## Mo (bcc): adjusting share of Mo replaced by Ti to reach a set density

The density of Mo (bcc) should come to 9.10 g/cm³, within 0.30 g/cm³. The share of Mo replaced by Ti that achieves this is sought with AM05 in VASP 6.6.1. The available settings are 0, 25, 50 and 100 %, and nothing in between can be run.

At 0 %, the first result is 10.46 g/cm³. Already at an end of the range, the first run gave a value that is too high. That leaves settings on one side only. Next is 25 %, which gives 9.20 g/cm³. Close enough to 9.10 g/cm³. The search stops after two runs.